Which of 14 crystals of space group Cmmm has a bulk modulus of 135 GPa, within 6 GPa? We calculate the bulk modulus one candidate at a time with MACE-MPA-0 in MACE.

The candidates and their volumes per atom, known from earlier calculations, appear in the table.

| candidate | volume per atom (Å³) |
|---|---|
| Fe2Co3Pt | 12.40 |
| BiAsO4 | 13.28 |
| Ba3ZrSn2O9 | 14.92 |
| Sn8Pb2Te8SeS | 31.95 |
| Co3Rh | 12.01 |
| LuWO4 | 13.06 |
| GdCo3Ni2 | 13.86 |
| ZnFe2B2 | 9.12 |
| Fe2CoNi9 | 11.10 |
| Bi4TeSO4 | 19.22 |
| MnFe3Co2 | 11.51 |
| Sc2AlGa | 19.15 |
| Fe5Ni | 11.80 |
| Ru3O8 | 11.22 |

The choice follows a trend from earlier results for crystals of space group Cmmm: where the volume per atom is larger, the bulk modulus is mostly lower. First we calculate Bi4TeSO4 and obtain 88 GPa. The last value lies below the target, so the next candidate needs a smaller volume per atom. We choose GdCo3Ni2 (13.86 Å³), which gives 156 GPa. A linear estimate from the last two results suggests a volume per atom of roughly 15.52 Å³. The closest remaining candidate is Ba3ZrSn2O9, with 14.92 Å³, whose calculation yielded 136 GPa. This is the crystal in question, and the search ends after three runs.